The question addressed here is at which biaxial strain in the (100) plane the mean nearest-neighbour distance of ZnCdO2 (P4/mmm) comes to 2.2729 Å, allowing a deviation of 0.0008 Å. Calculations with SCAN, run in VASP, are used to answer it. Calculations in this data set can be run only at 0, +1.2, +2.4 and +3.6 %, and no intermediate settings are available.

The search begins at 0 %, where the result is 2.2568 Å. The result up to here was too low. Given that stretching a crystal usually moves its atoms apart, the appropriate next setting was +1.2 %, and it gave 2.2681 Å.

The previous step was in the right direction but too small. A run further on, at +2.4 %, returns 2.2689 Å. Since the last change helped but did not go far enough, the next calculation is placed at +3.6 %, beyond the previous setting. It gives 2.2729 Å. That result lies close enough to the target of 2.2729 Å, and no further runs were needed.